# Finding the biaxial strain in the (001) plane that gives SnPbTeSe (P4/mmm) a chosen mean nearest-neighbour distance

The question is at which biaxial strain in the (001) plane the mean nearest-neighbour distance of SnPbTeSe (P4/mmm) reaches 3.1121 Å, within 0.0007 Å. We answer it with WC calculations in SIESTA 5.4.2. The runs can only be carried out at the following settings: 0, +1.2, +2.4 and +3.6 %.

The first run, at 0 %, gives 3.1165 Å.

Because the opening run was made at an extreme setting and already gave a value that is too high, the search can only move in one direction. We continue with +1.2 %, which yields 3.1121 Å.

This lies within the tolerance around the target of 3.1121 Å, so the search ends after two runs.